The target is a maximum zone-centre phonon frequency without LO shift of 791 cm⁻¹ (within 2 cm⁻¹) for Sr2TaGaO6 (Fm-3m). Calculations with PET-OMat-S in UPET 0.3.1 locate the required biaxial strain in the (110) plane. We considered exclusively the values 0, +1, +2 and +3 %.

Initially, at 0 %, the value is 833 cm⁻¹. Here the first setting, taken from one end of the range, gave too high a result. Consequently, the search moves to +1 %, which gives 818 cm⁻¹.

Next comes +3 %, the setting closest to the linear estimate of about +2.8 %. It gives 792 cm⁻¹. Since this matches the target of 791 cm⁻¹ within the tolerance, no further runs are needed.